### Finding a crystal with a wanted estimated Vickers hardness among crystals of space group Pmm2

The aim is to find, among 9 crystals of space group Pmm2, a crystal whose estimated Vickers hardness is 5.7 GPa within 0.1 GPa. Each candidate is calculated in turn with PET-MAD-S 1.6+D3(BJ) in UPET 0.3.1.

Each candidate's formation energy is known from earlier calculations and appears in the following table.

| candidate | formation energy (eV/atom) |
|---|---|
| In4SbAsP2 | −0.2932 |
| AlIn3SbAsP2 | −0.3460 |
| AlGaIn2P4 | −0.4679 |
| AlGaIn2Sb4 | −0.1970 |
| Ga3In3Sb2As2P2 | −0.2918 |
| Al6Sb2As3P | −0.4600 |
| Al4SbAsP2 | −0.5134 |
| In6Sb2As3P | −0.2938 |
| AlGaIn2As4 | −0.4264 |

Among crystals of space group Pmm2, a higher formation energy mostly goes with a lower estimated Vickers hardness, according to earlier results. The choice of candidate follows this. The search starts with Ga3In3Sb2As2P2, which gives 4.6 GPa. Too low, so the search moves to a lower formation energy. AlGaIn2As4, at −0.4264 eV/atom, gives 4.8 GPa. That is too low, so a crystal with a lower formation energy comes next: Al4SbAsP2, with −0.5134 eV/atom. It gives 5.9 GPa. Linear estimate from the last two results: a formation energy of about −0.4976 eV/atom. The closest remaining candidate is AlGaIn2P4, at −0.4679 eV/atom, giving 5.8 GPa. It is therefore the crystal that was sought, and no further candidates need checking.